Finding a crystal with a wanted minimum direct gap among crystals that contain carbon

Which of these 10 crystals that contain carbon reaches a minimum direct gap of 3.5 eV, to within 0.2 eV? To find out, we run r2SCAN calculations in Quantum ESPRESSO 7.5, one crystal after another. Structure relaxation was done in an earlier step, using PBEsol. For every candidate the mean atomic mass is known in advance, as shown here.

```
candidate        mean atomic mass (u)
CO2 (P6_422)                    14.67
K2PdC2 (P-3m1)                  41.73
Cs2PdC2 (P-3m1)                 79.25
LiC (Immm)                       9.48
Si2CO6 (C2)                     18.24
TaAlC2 (P6_3mc)                 57.99
TiSi3C4 (P3m1)                  22.52
CO2 (C2)                        14.67
HfSiC2 (P6_3mc)                 57.65
SiC (R3m)                       20.05
```

For crystals that contain carbon, earlier calculations suggest that as mean atomic mass rises, minimum direct gap tends to fall. The choice of the next candidate follows this trend. We start with CO2 (P6_422), which gives 7.0 eV. The result is above the target. Next is K2PdC2, whose mean atomic mass is higher at 41.73 u, and it comes out at 1.5 eV. The result is below the target. Next is TiSi3C4, whose mean atomic mass is lower at 22.52 u, and it comes out at 1.7 eV. We need to go up, so we try Si2CO6, whose mean atomic mass of 18.24 u is lower. The calculation gives 7.0 eV. Drawing a straight line through the two latest results, we expect the target near a mean atomic mass of 21.07 u. The closest remaining candidate is SiC (20.05 u), which gives 3.4 eV. This crystal meets the target within the tolerance. The search took five runs in total.